Finding a target substitution energy among point defects in crystals that contain calcium

Among 10 point defects in crystals that contain calcium, we look for one that reaches a substitution energy of 6.75 eV, within 0.20 eV, calculating each candidate with SevenNet-l3i5 in SevenNet.

Earlier calculations provide the following values of the change in volume per atom for the candidates.

| candidate | crystal structure | defect | change in volume (%) |
|---|---|---|---|
| CaIrO3 | Cmcm | N-doped, cell of 30 atoms | 0.14 |
| CaGaN | P4/nmm | C-doped, cell of 24 atoms | 1.26 |
| CaCoAgAs2 | I-4m2 | Pd-doped, cell of 30 atoms | 1.11 |
| CaF2 | fluorite | S-doped, cell of 24 atoms | 6.22 |
| CaTe | rock salt | S-doped, cell of 32 atoms | -1.93 |
| CaCu2O3 | Pmmn | Li-doped, cell of 24 atoms | -1.28 |
| Ca2HN | P-3m1 | Si-doped, cell of 36 atoms | 5.52 |
| CaH2CClO3 | C2/m | Mg-doped, cell of 32 atoms | -3.28 |
| Ca2NCl | P-3m1 | O-doped, cell of 36 atoms | -0.56 |
| CaPd3O4 | Pm-3n | F-doped, cell of 32 atoms | 1.17 |

The choice follows a trend from earlier results for point defects in crystals that contain calcium: those with a larger change in volume per atom mostly have a higher substitution energy.

1. The search starts with Mg-doped CaH2CClO3, whose substitution energy comes out as 2.06 eV.
2. This is too low, so the next candidate has a larger change in volume per atom: C-doped CaGaN, with 1.26 %. It gives 3.17 eV.
3. The value falls short, so the search moves to a larger change in volume per atom. Si-doped Ca2HN, at 5.52 %, returns 3.47 eV.
4. Since the value is too low, we choose S-doped CaF2, with a larger change in volume per atom of 6.22 %. The calculation gives 6.65 eV.

This crystal is therefore the one the search looks for.